Target: a band gap of 1.56 eV, within 0.06 eV. Candidates: 14 crystals of space group R3m that contain sulfur. Method: PBE in Quantum ESPRESSO, one candidate per run. Candidates and their known mean atomic masses:

```
candidate    mean atomic mass (u)
Hg5Te2Se2S                    145
MgCd3SeS3                      67
Mn2TeS                         67
MgZn3SeS3                      49
CdHg4TeS4                     117
Ge3SnSe3S                      76
Zn3Hg2Se2S3                    85
CuBS2                          35
Hg5SeS4                       121
CuPb4Se4S4                    103
SnPb4SeS4                     115
GeS                            52
Tl3AsS3                       112
Mg5SeS4                        33
```

The selection uses a trend from earlier results for crystals of space group R3m that contain sulfur: where the mean atomic mass is higher, the band gap is mostly smaller. The first candidate is CdHg4TeS4. Its band gap comes out as 0.00 eV. Too low. Moving to a lower mean atomic mass, the next run is MgZn3SeS3 (mean atomic mass 49 u), with a result of 1.58 eV. This crystal is the one sought, and the search ends.